The aim here is to find the biaxial strain in the (010) plane at which the mean nearest-neighbour distance of PtIr7 (Cmmm) reaches 2.7200 Å, to within 0.0020 Å. This was done with calculations using PET-OMAD-S in UPET 0.3.1. The calculations were limited to the settings -2.4, -1.2, 0, +1.2 and +2.4 %. Any answer therefore refers to one of these values rather than to a point in between.

A first run was made at +1.2 %, and the result is 2.7146 Å. It is known that stretching a crystal usually moves its atoms apart. As the result up to this point was too low, this pointed towards +2.4 %, which gave 2.7206 Å. This is close enough to 2.7200 Å to meet the tolerance, and so the search ended.